Screening of crystals that contain platinum for a target minimum direct gap

Among 13 crystals that contain platinum, a crystal with a minimum direct gap of 4.505 eV, within 0.200 eV, was sought. The minimum direct gap was calculated for one candidate at a time with G0W0@PBE in VASP. Prior to these calculations, the crystal structures were relaxed with PBEsol. For all candidates, the mean atomic mass is already known and is given in the following table.

```
candidate	mean atomic mass (u)
Ag2PtF6 (P-3m1)	58.31
Li2PtH4 (I4/mmm)	30.43
K2PtC2 (P-3m1)	59.46
ZrPtSi (half-Heusler)	104.80
K2Pt (antifluorite)	91.09
Rb2Pt3S4 (Fmmm)	98.27
Cs2PtCl6 (Fm-3m)	74.84
HgPtF6 (R-3m)	63.71
PtPbF6 (R-3m)	64.53
ZrPtSn (half-Heusler)	135.00
Cs2PtCl4 (P4/mmm)	86.10
K2PtH6 (Fm-3m)	31.04
Rb2PtH6 (Fm-3m)	41.34
```

The choice of candidates relied on earlier results for crystals that contain platinum, in which the minimum direct gap is mostly smaller where the mean atomic mass is higher. The search starts with PtPbF6, which gives 4.819 eV. The result is too high. The next candidate, Cs2PtCl6, has a higher mean atomic mass (74.84 u) and gives 4.369 eV. This crystal is the one sought, and the search ends after two runs.